Sought: the biaxial strain in the (100) plane at which K2SnO3 (Pnma) has a band gap of 2.370 eV, within 0.004 eV. Calculated with PBE in SIESTA 5.4.2. The structures used here were relaxed with PBEsol in advance. Calculations can be run at 0, +1.5, +3 and +4.5 % only.

First run at +3 %: 2.342 eV. Too low, with no direction known from one run. A second run at +4.5 % yields 2.312 eV. A linear estimate through the last two results gives about +1.6 %. Nearest available is +1.5 %: 2.368 eV. This is within the tolerance. The search is complete after three runs.